The aim is to find, among 13 crystals of space group P-6m2, a crystal whose elastic constant C13 is 112.94 GPa, to within 7.00 GPa. Candidates are calculated one after the other using PBEsol in Quantum ESPRESSO 7.5. From earlier calculations, the candidates have the following values of mean nearest-neighbour distance.

| candidate | mean nearest-neighbour distance (Å) |
|---|---|
| MgTiIn2N4 | 2.0671 |
| KSr2AsCl2 | 3.0955 |
| Ba3Te2Se | 3.3952 |
| TaW2N3 | 2.1893 |
| Ta2VN3 | 2.1490 |
| SiSn | 2.4791 |
| Zr3MoN4 | 2.2162 |
| LaYO3 | 2.3229 |
| Cs3BrCl2 | 3.4726 |
| Ca3Te2Se | 3.0708 |
| Sr3Te2Se | 3.2290 |
| CsSr2AsI2 | 3.3420 |
| LaScO3 | 2.2083 |

Earlier results for crystals of space group P-6m2 show that those with a larger mean nearest-neighbour distance mostly have a lower elastic constant C13, which helps guide the choice.

The first crystal calculated is TaW2N3. Its elastic constant C13 is 265.16 GPa. That is above the target. Next comes Sr3Te2Se, with a larger mean nearest-neighbour distance of 3.2290 Å, and it gives 22.17 GPa. That is below the target. Next comes SiSn, with a smaller mean nearest-neighbour distance of 2.4791 Å, and it gives 25.28 GPa. Too low. Moving to a smaller mean nearest-neighbour distance, the next choice is LaScO3 (2.2083 Å), which yields 51.23 GPa. Here the search comes to an end. Going by the rule that guided it and the results in hand, the crystal being sought would have a mean nearest-neighbour distance between 2.1893 Å and 2.2083 Å. None of the candidates still untried falls there. For reference, the closest result was 51.23 GPa, obtained for LaScO3.